# Search for the biaxial strain in the (001) plane at which Nb2C (Pnma) reaches a given volume per atom

At which biaxial strain in the (001) plane does the volume per atom of Nb2C (Pnma) reach 14.17 Å³, within 0.02 Å³? Calculations with PET-OMAD-S in UPET 0.3.1 answer this. Runs are possible only at 0, +0.75, +1.5 and +2.25 %.

Starting at 0 %, the result is 13.78 Å³. The current value is too low. Since stretching a crystal usually gives it more volume, the next run uses +1.5 %, which gives 14.03 Å³.

The linear estimate from the last two runs is about +2.34 %. The next run uses the nearest available setting, +2.25 %, and gives 14.16 Å³. The tolerance is met, which completes the search after three runs.